The question is which of 15 crystals that contain antimony comes within 30 cm⁻¹ of a maximum zone-centre phonon frequency without LO shift of 395 cm⁻¹. Calculations with PBE in VASP check one candidate at a time. Each candidate already has a calculated mean nearest-neighbour distance. The values are these:

\begin{tabular}{lrr}
\hline
candidate & structure & mean nearest-neighbour distance (Å) \\
\hline
CaMg2Sb2 & P-3m1 & 2.95 \\
Al4Bi2SbP & P3m1 & 2.61 \\
In2SbP & P3m1 & 2.66 \\
Ca3SbAs & Pmm2 & 3.00 \\
Al2Ga2Sb3As & R3m & 2.62 \\
TaSbO5 & I4mm & 1.91 \\
Ca6SbPCl6 & P4/mmm & 2.87 \\
BSbO3 & P2\_1/m & 1.50 \\
Ga5Sb4As & I-4m2 & 2.64 \\
PtSb & NiAs type & 2.79 \\
GaInSb2 & C2/m & 2.95 \\
HfCuSb & half-Heusler & 2.79 \\
Al6SbAs3P2 & Cm & 2.44 \\
SbF3 & Fm-3m & 2.46 \\
Ba2SbI & P4/mmm & 3.51 \\
\hline
\end{tabular}

Earlier results for crystals that contain antimony show a trend: as the mean nearest-neighbour distance grows, the maximum zone-centre phonon frequency without LO shift mostly falls. This trend steers the choice of the next candidate. The search begins with Ca3SbAs, whose maximum zone-centre phonon frequency without LO shift is 233 cm⁻¹. The value is too low. Next comes HfCuSb, with a smaller mean nearest-neighbour distance of 2.79 Å, and it gives 167 cm⁻¹. The result for HfCuSb breaks the expected trend and moves away from the target, so more than the mean nearest-neighbour distance counts. Since the value is too low, we choose Al6SbAs3P2, whose mean nearest-neighbour distance is smaller at 2.44 Å. Its result is 397 cm⁻¹. The value falls within the tolerance, which makes this the crystal the search looks for.